Targeting a prescribed band gap of Li2O (antifluorite) via the pressure

At which pressure does Li2O (antifluorite) attain a band gap of 4.98 eV (tolerance 0.01 eV)? This is addressed with PBEsol calculations performed in FLEUR MaX-R8.1. Calculations are available only at the following settings: 0, 3, 6 and 9 GPa.

The first setting, 0 GPa, yields 4.87 eV. An extreme setting was tried first. Its result was too low, which leaves only the settings on one side of it. Of these, 6 GPa is run next and gives 4.98 eV. Result: 6 GPa, giving 4.98 eV (target 4.98 eV). Total: two runs.